We look for the biaxial strain in the (0001) plane that brings the band gap of Al3InAs2P2 (R3m) to 1.36 eV (tolerance 0.01 eV), calculating with revTPSS in VASP. The geometries used here were relaxed with PBEsol in a separate step. Runs are only possible at the settings -2.25, -1.5, -0.75 and 0 %.

A first run at -1.5 % yields 1.20 eV. This falls short of the target. A run at -0.75 % is needed to see which way to go, and it yields 1.28 eV. A straight line through the two latest runs hits the target near 0.00 %, so the next run is at 0 %. It gives 1.36 eV. This meets the target of 1.36 eV within tolerance, and the search ends after three runs in total.